Which share of S replaced by Se gives MgS (rock salt) a mean nearest-neighbour distance of 2.655 Å? A result within 0.007 Å counts as a hit. Runs are made with r2SCAN+D3(BJ)-ATM in the unnamed code. The calculations can be done only at 0, 50, 75 and 100 %.

The first run is at 0 %. It gives 2.589 Å.

The first run sits at one end of the available settings. Its value is too low. Settings on one side remain to be tried. Next comes 50 %, with a result of 2.657 Å.

This value is close enough to the target. No further runs are needed.